At which share of Ge replaced by Sn does the mean nearest-neighbour distance of SiGe3O8 (C2/m) reach 1.9017 Å, within 0.0040 Å? We answer this with calculations using PBEsol in VASP. The calculations can be done only at 0, 33.3, 66.7 and 100 %.

We begin with 0 %. This gives 1.8273 Å. The first run was made at an extreme setting. Its result was too low. That leaves only the settings on one side. The next choice is 66.7 %, which gives 1.8576 Å. We moved toward the target but did not reach it. We continue to 100 %. This gives 1.9031 Å. This result matches 1.9017 Å within the tolerance. So the search is complete. The runs can be interpolated. Exactly 1.9017 Å then corresponds to about 99.0 %.